## Computational screening of crystals that contain silicon by formation energy

The aim is a formation energy of −2.716 eV/atom (within 0.090 eV/atom) among 10 crystals that contain silicon. PBE+D3 calculations in SIESTA treat one candidate at a time. The mean atomic mass of each candidate is already known and listed below.

\begin{tabular}{lrr}
\hline
candidate & structure & mean atomic mass (u) \\
\hline
SiO2 & I4\_1/amd & 20.0 \\
MgSiN2 & R3m & 20.1 \\
SiGe2SnO8 & P2 & 35.0 \\
Si2SnO6 & C2 & 30.1 \\
SiO2 & P3\_221 & 20.0 \\
Cu2HgSiSe4 & I-4 & 84.0 \\
Mg2SiGeN4 & Pc & 25.7 \\
Zn2SiSnN4 & Pc & 41.7 \\
SiGeO4 & Cmmm & 27.5 \\
SiGeAs2O & P2\_1 & 53.3 \\
\hline
\end{tabular}

The choice of candidates relies on a trend from earlier results for crystals that contain silicon: a higher mean atomic mass mostly goes with a higher formation energy.

1. For SiGeO4, the first candidate, the calculated formation energy is −2.079 eV/atom.
2. A lower mean atomic mass is needed, and SiO2 (I4_1/amd) (20.0 u) is calculated next, returning −2.665 eV/atom.

Since this agrees with the target of −2.716 eV/atom, the search ends with this crystal.